Suppose we want the density of Hf2N (rutile) to be 13.41 g/cm³, give or take 0.03 g/cm³. What biaxial strain in the (001) plane is needed? Calculations with PET-OMat-S, using UPET, will tell us. We are limited to a fixed set of settings here, namely -1, 0, +1 and +2 %, so no other values can be chosen.

A first run at 0 % returns 13.23 g/cm³. At the moment the value is too low. It helps to recall that stretching a crystal usually lowers its density. Following this, we choose -1 %, and the result is 13.40 g/cm³. This lies within the tolerance, so the search is finished after two runs.